### Searching films that contain arsenic for a given electron affinity

Problem: which of the 13 films that contain arsenic has an electron affinity of 5.00 eV, to within 0.04 eV? The electron affinity is calculated with PBE in CP2K, one candidate at a time. All structures were first relaxed using PBEsol. For reference, earlier calculations provide the band gap of every candidate:

\begin{tabular}{lrrr}
\hline
candidate & crystal structure & film & band gap (eV) \\
\hline
Al2Ga2InAs5(11-20) & R3m & 4.1 Å & 1.68 \\
Al3Ga2Sb2As3(11-20) & R3m & 4.2 Å & 1.53 \\
Ga2SbAs(11-20) & R3m & 10.4 Å & 0.61 \\
In3Sb2As(11-20) & P3m1 & 4.5 Å & 1.22 \\
Al2SbAs(11-20) & P3m1 & 4.2 Å & 1.71 \\
Al3In2AsP4(100) & Imm2 & 6.0 Å & 0.52 \\
In5SbAs2P2(100) & I-4m2 & 4.3 Å & 1.12 \\
Al2GaAs3(11-20) & P3m1 & 4.0 Å & 1.78 \\
AlGa2In2As5(100) & Imm2 & 4.1 Å & 1.35 \\
Ga3In2As5(100) & C2 & 13.8 Å & 0.85 \\
Al4AsP3(010) & Cm & 9.8 Å & 0.93 \\
Al3As2P(010) & Cc & 17.9 Å & 0.96 \\
InBAs2(11-20) & P3m1 & 3.8 Å & 0.92 \\
\hline
\end{tabular}

We are guided by earlier results for films that contain arsenic: where the band gap is larger, the electron affinity is mostly smaller.

Starting with In5SbAs2P2(100), the calculated electron affinity is 3.62 eV. Too low, so Al3In2AsP4(100) is tried next, with its smaller band gap of 0.52 eV. Result: 5.02 eV. We have found the crystal matching 5.00 eV, after two runs.